The search covers 10 crystals of space group Pm, with a formation energy of -2.945 eV/atom, within 0.070 eV/atom, as the aim. One candidate at a time is calculated with MACE-MPA-0+D3(BJ) in MACE. For all candidates, the mean atomic mass is known in advance:

| candidate | mean atomic mass (u) |
|---|---|
| CsRb3As4O8 | 51.06 |
| Bi2Sb2Te3Se3 | 128.12 |
| Al2GaBP4 | 32.30 |
| GeSnSe2S2 | 68.90 |
| MgZn2CdO4 | 41.43 |
| Sb8TeSe5S6 | 84.44 |
| LiScNbAlO6 | 26.78 |
| Al2GaBAs4 | 54.27 |
| MgZn2GaInO6 | 39.60 |
| Al2GaBSb4 | 77.69 |

In crystals of space group Pm, as earlier results show, the formation energy mostly rises with the mean atomic mass, being higher where the mean atomic mass is higher, and the choice follows this. First, Al2GaBP4 is calculated, giving -0.309 eV/atom. Too high. Moving to a lower mean atomic mass, the next candidate is LiScNbAlO6 (26.78 u), which gives -2.978 eV/atom. This crystal matches the target, and the search ends here.